Among 12 crystals that contain silicon, we look for one with a density of 9.0 g/cm³ ± 0.2 g/cm³. Candidates are calculated one by one with PET-OMat-S in UPET 0.3.1.

The table lists the known mean atomic mass of every candidate.

| candidate | mean atomic mass (u) |
|---|---|
| Ti2SiO6 (C2) | 24.42 |
| Hf2W3Si10 (C2/m) | 79.29 |
| TiMoSi4 (F222) | 42.69 |
| Ca2Si2As3Br3 (Cm) | 60.08 |
| TiCoPt2Si4 (Pm) | 76.16 |
| Si3Ge4C (Cm) | 48.35 |
| CoSi (NiAs type) | 43.51 |
| CoPd2Si6 (I4/mmm) | 48.92 |
| Sc2CoSiAs4 (P-6m2) | 59.58 |
| CdAg2SiTe4 (I-4) | 108.33 |
| PdRuSi4 (P4/mmm) | 53.30 |
| Si2C3 (R3m) | 18.44 |

Among crystals that contain silicon, a higher mean atomic mass has mostly gone with a higher density in earlier results, and the search uses this.

CoPd2Si6 is calculated first and gives 5.4 g/cm³. The value is too low. Moving to a higher mean atomic mass, we take Hf2W3Si10, whose mean atomic mass is 79.29 u, and obtain 9.0 g/cm³. That matches the target of 9.0 g/cm³, and the search among the crystals stops here.